Searching crystals of space group I-4 for a given bulk modulus

This section searches 11 crystals of space group I-4 for a bulk modulus of 72.4 GPa, with a tolerance of 1.0 GPa. We compute the bulk modulus of one candidate after another with PET-MAD-S 1.6 in UPET. Previous calculations provide the mean nearest-neighbour distance of all candidates, and the following table summarizes them.

```
candidate,mean nearest-neighbour distance (Å)
AlCuSn2P4,2.3608
MgAg2GeSe4,2.4722
Li2AlInS4,2.3340
Al4GaN5,1.8973
MgAg2GeTe4,2.6872
CdAg2SiSe4,2.4306
ScInAg2S4,2.4804
MgAg2GeS4,2.3409
InTlAg2S4,2.5096
Ga5Sb4N,2.3147
WMoPb2O8,1.9197
```

The choice of the next candidate follows a trend seen in earlier results for crystals of space group I-4: a larger mean nearest-neighbour distance mostly comes with a lower bulk modulus.

A first calculation, for MgAg2GeSe4, returns 47.2 GPa. Too low a value calls for a smaller mean nearest-neighbour distance. With 2.3340 Å, Li2AlInS4 fits, and its calculation yields 43.7 GPa. The rule of thumb fails for Li2AlInS4, whose result lies further from the target. The mean nearest-neighbour distance therefore does not determine everything, and we carry on. Since the result falls short of the target, the next candidate has a smaller mean nearest-neighbour distance. We take Ga5Sb4N (2.3147 Å) and find 59.2 GPa. This result is too low, so we turn to a crystal with a smaller mean nearest-neighbour distance: WMoPb2O8, whose mean nearest-neighbour distance is 1.9197 Å. It gives 72.4 GPa. With this crystal the search reaches its goal. It takes four runs in all.